Using Quantum ESPRESSO and PBE, we look for the biaxial strain in the (0001) plane at which the calculated band gap of AlGa2InO6 (R3) equals 2.300 eV, allowing a deviation of 0.010 eV. For this task, the runs have been set up at -1, -0.5, 0, +0.5 and +1 % and at no other settings.

We begin with a run at 0 %, which gives 2.442 eV. Because the result is too high and a single run says nothing about the direction, we add a run at -0.5 %. The result is 2.511 eV. A linear estimate from the last two runs puts the target at roughly +1.03 %. The nearest setting available is +1 %, which gives 2.294 eV. At +1 % the result of 2.294 eV lies within the tolerance, and after three runs the search is complete.